## Finding the uniaxial strain along y that gives SnTe (rock salt) a target shortest interatomic distance

The goal is a shortest interatomic distance of 3.13 Å, within 0.01 Å, for SnTe (rock salt), and the setting we vary is the uniaxial strain along y. All runs use PBE in the unnamed code. Only the settings -2.32, -0.85, -0.13 and 0 % are available for runs, so the search is limited to these.

Starting from 0 %, the result is 3.21 Å.

Our current value is too high. Physics points the way here: stretching a crystal usually moves its atoms apart. Following that, we moved to −0.13 % and obtained 3.20 Å.

A straight line through the last two runs reaches the target at about −1.04 %. The nearest available setting is −0.85 %, and it gives 3.18 Å.

From a straight line through the previous two points, the target should lie at roughly −2.65 %. Running at the nearest setting, −2.32 %, gives 3.13 Å.

With that, the result sits within the tolerance of the target, and the search closes after four runs.